Among 11 crystals of space group R32 that contain oxygen, which one reaches a lattice parameter a of 6.220 Å, within 0.040 Å? We calculate the lattice parameter a with PBE in the unnamed code, candidate by candidate.

The mean atomic mass is available for all candidates:

```
candidate,mean atomic mass (u)
Sc4S3O3,32.4
RbBe2BO3F2,22.3
NaLiTa2O6,48.8
SrZrTi2O6,37.1
TiAl2BiO6,40.7
LaYAl2O6,37.8
AlGaO3,28.9
KLiTa2O6,50.4
Ga3InO6,42.0
BaLa2TiO6,55.9
RbLiTa2O6,55.0
```

Earlier results on crystals of space group R32 that contain oxygen help here. Where the mean atomic mass is higher, the lattice parameter a is mostly larger. The next candidate is chosen on this basis.

1. We calculate Sc4S3O3 first. Its lattice parameter a is 5.849 Å.
2. Too low. The next choice is TiAl2BiO6, whose mean atomic mass is higher, at 40.7 u. Its result is 5.262 Å.
3. The rule of thumb does not hold for TiAl2BiO6. Its result moved away from the target. Clearly, the mean atomic mass is not the only factor. We are below the target. We pick a crystal with a higher mean atomic mass. That is BaLa2TiO6, with 55.9 u, and it gives 6.206 Å.

This crystal is the one sought. The search took three runs.